The question is at which share of Bi replaced by Sb the Debye temperature of MgBi2O6 (P4_2/mnm) reaches 443.42 K. A tolerance of 8.00 K is allowed. Calculations with PBEsol in the unnamed code answer it. We can run the calculation at 25, 50, 75 and 100 %, and at no other setting.

A run at 50 % comes first. It returns 477.92 K. The value is too high. With one run, the direction is unclear. We add a run at 25 %, with result 438.92 K. The result is close enough to 443.42 K. No further run is needed.